Which biaxial strain in the (10-10) plane gives AlH3 (R-3c) a Debye temperature of 886 K? We accept any result within 2 K. To find out, we run PBEsol calculations in Quantum ESPRESSO. Only the following settings can be chosen for a run: -1, 0, +1 and +2 %.

Our starting point is −1 %. There the calculation gives 920 K.

The first run sat at one end of the range of settings, and its result came out too high. That leaves settings on one side only. The next run, at 0 %, gives 910 K.

Let us use a straight line through the last two results. It suggests about +2.4 %. The closest setting we can run is +2 %. The result there is 887 K.

This result is within the tolerance. No more runs are needed.